Search for a specific mean nearest-neighbour distance among crystals of three elements

The aim was to find, among 17 crystals of three elements, a crystal whose mean nearest-neighbour distance is 2.45 Å to within 0.04 Å. Each candidate was calculated separately using rev-vdW-DF2 in CP2K.

The mean atomic mass of each candidate is already known and is listed below.

| candidate | structure | mean atomic mass (u) |
|---|---|---|
| Zn3CdS4 | P-43m | 54.60 |
| Cs3RbCl4 | Im-3m | 78.25 |
| W2SeS3 | P3m1 | 90.47 |
| ZrSnTe | P4/nmm | 112.51 |
| Sc2ZnPd | Heusler | 65.43 |
| Ge5Se7S3 | Cm | 67.48 |
| Hg2SeS | P-4m2 | 128.05 |
| SrZrO3 | Pnma | 45.37 |
| Al3BN4 | P-43m | 18.47 |
| LuGaO3 | R3m | 58.54 |
| HfNbS4 | P2/m | 66.61 |
| HfTiS4 | P3m1 | 59.10 |
| ZrHfSe4 | P2/c | 97.60 |
| PdSO | R3m | 51.49 |
| SnSeS | P3m1 | 76.58 |
| La3InN | Pm-3m | 109.11 |
| Sn2Se3S | Pm | 84.40 |

The choice of the next candidate is guided by earlier results for crystals of three elements, in which a higher mean atomic mass mostly coincided with a larger mean nearest-neighbour distance.

The first candidate is SnSeS, with a calculated mean nearest-neighbour distance of 2.69 Å. That is too high, so the next candidate should have a lower mean atomic mass: HfTiS4, at 59.10 u. It gave 2.49 Å. This crystal is therefore the one that was sought.